Selecting from crystals of three elements by formation energy

Which of 9 crystals of three elements has a formation energy of -2.2339 eV/atom, within 0.0900 eV/atom? We calculate the formation energy one candidate at a time with AM05 in SIESTA.

The mean atomic mass, already known, is listed for each candidate:

| candidate | structure | mean atomic mass (u) |
|---|---|---|
| TaBiS4 | Cmmm | 86.36 |
| VGaGe | Fdd2 | 64.43 |
| SiGeO4 | P-42_1m | 27.45 |
| Y3CCl5 | P-62m | 50.66 |
| Fe4Co3Ni | P4/mmm | 57.36 |
| GaIn2Sb3 | P3m1 | 110.77 |
| SrCo2As2 | I4/mmm | 71.07 |
| AlInO3 | R3c | 37.96 |
| Ag8SeS3 | Pm-3m | 86.51 |

For crystals of three elements, earlier results link a higher mean atomic mass mostly to a higher formation energy. This guides the selection.

We start with Ag8SeS3, whose formation energy comes out as 0.0368 eV/atom. Since the value lies above the target, we turn to SiGeO4, whose mean atomic mass is lower at 27.45 u. It gives -2.1757 eV/atom. This crystal is the one sought, and the search ends.